This section looks for the biaxial strain in the (001) plane that gives NaCrO2 (C2/m) a band gap of 3.58 eV, allowing a tolerance of 0.01 eV. The calculations were carried out with mBJ in VASP. The crystal structures had already been relaxed with PBEsol before these calculations were done. The calculations were limited to the settings -3, -1.5, 0, +1.5 and +3 %. Any answer therefore refers to one of these values rather than to a point in between.

The search began with a run at -3 %, giving 3.47 eV. The first run used the setting at one end of the available range, and the value it gave was too low. This meant that only the settings on one side of it were left to try, so the next run used -1.5 %, which gave 3.52 eV. A linear estimate from the last two runs puts the target at roughly +0.3 %, so the next run was at 0 %, the closest setting available. It gives 3.56 eV. The last step went the right way but not far enough, so the next run was further on, at +1.5 %. It gives 3.58 eV. This is close enough to 3.58 eV to meet the tolerance, and so the search ended.

All the calculations mentioned so far are collected in the table below, in chronological order.

| strain (%) | band gap (eV) |
|---|---|
| -3 | 3.47 |
| -1.5 | 3.52 |
| 0 | 3.56 |
| 1.5 | 3.58 |